The question addressed is which share of Al replaced by Ga gives Al3InO6 (R3) a lattice parameter a of 4.9990 Å to within 0.0090 Å. The answer comes from a series of SevenNet-l3i5 calculations in SevenNet. The available settings are 0, 33.3, 66.7 and 100 %, and runs at any other setting are not possible.

The search begins at 33.3 %, where the calculation gives 5.0682 Å.

The value lies above the target. Since one run alone does not reveal the direction, a second run is made at 66.7 %, which gives 5.1254 Å.

Since the last change moved the value away from the target, the setting is taken to the other side, to 0 %. The result there is 5.0044 Å.

Since the result falls inside the tolerance, the search is complete after three runs.

Taken together, the runs described in this section are summarised below in the order in which they were made.

| share replaced (%) | a (Å) |
|---|---|
| 33.3 | 5.0682 |
| 66.7 | 5.1254 |
| 0 | 5.0044 |